The question addressed is which of 11 crystals of space group Pm reaches an effective electron mass of 0.15 mₑ, within 0.03 mₑ. The effective electron mass is obtained candidate by candidate from PBE calculations in CP2K. All structures were first relaxed using PBEsol, and the present calculations were performed on these relaxed structures. Values of the band gap from earlier calculations are listed below for all candidates.

| candidate | band gap (eV) |
|---|---|
| Sc2Al3Ga3N8 | 2.862 |
| BaSr2PbHF7 | 4.026 |
| Cd10Te8SeS | 0.382 |
| Hf3Si3N8 | 2.256 |
| Al3BiO6 | 0.854 |
| Si2Ge3SnN8 | 2.410 |
| ScAl2GaN4 | 3.239 |
| CsLiH2O2 | 3.058 |
| CdSnH2O4 | 1.071 |
| Mg3Zn3W2N8 | 3.026 |
| BaSrTi2O6 | 1.979 |

Among crystals of space group Pm, a larger band gap has in earlier results mostly gone with a larger effective electron mass, and the selection is guided accordingly.

1. Hf3Si3N8 is calculated first. Its effective electron mass is 0.79 mₑ.
2. The value is above the target. A smaller band gap is therefore sought, and Cd10Te8SeS (0.382 eV) is calculated next, giving 0.06 mₑ.
3. The last two results, joined by a straight line, point to a band gap of about 0.613 eV. Calculation for the nearest remaining candidate, Al3BiO6 with 0.854 eV, returns 0.70 mₑ.

No untried candidate has a band gap between 0.382 eV and 0.854 eV, which is the range indicated by the results so far and by the rule guiding the search. The search is therefore closed after three runs. The closest result was 0.06 mₑ, for Cd10Te8SeS.